This section searches 11 crystals of space group I-4 for a longitudinal speed of sound of 6.7 km/s, with a tolerance of 0.1 km/s. The calculations use r2SCAN in the unnamed code and proceed candidate by candidate. The table below lists the volume per atom of each candidate, as known from earlier calculations.

| candidate | volume per atom (Å³) |
|---|---|
| WMoPb2O8 | 15.01 |
| Al5AsP4 | 20.99 |
| ZnCu2SiSe4 | 21.13 |
| CaMgGaAgSe4 | 27.63 |
| Ga2CuAgSe4 | 23.32 |
| ZnAlInSe4 | 25.69 |
| ZrHfTiGeO8 | 10.54 |
| GaPO4 | 14.87 |
| AlPO4 | 15.37 |
| ZrHfGe2O8 | 10.40 |
| ZnAg2SnS4 | 22.98 |

Among crystals of space group I-4, a larger volume per atom has in earlier results mostly gone together with a lower longitudinal speed of sound. The search draws on this tendency. We begin with CaMgGaAgSe4, which gives 3.8 km/s. Since the value is too low, the next candidate should have a smaller volume per atom. For AlPO4 (15.37 Å³), the result is 4.9 km/s. The value lies below the target. A smaller volume per atom is called for, and ZrHfTiGeO8, at 10.54 Å³, gives 6.7 km/s. This value is close enough to the target of 6.7 km/s. The search among the crystals ends here.